The task is to find the pressure at which Si3Ge (Pmm2) has a lattice parameter b of 11.5615 Å, within 0.0080 Å. I use Tersoff calculations in LAMMPS 22 Jul 2025 for it. I can run the calculations at 0, 1, 2, 3 and 4 GPa and at no other settings.

My first run is at 3 GPa. It gives 11.5271 Å. The value so far is too low. Since pressure usually shortens the lattice parameters, I move to 2 GPa, which gives 11.5647 Å. That result is close enough to 11.5615 Å, and the search ends after two runs.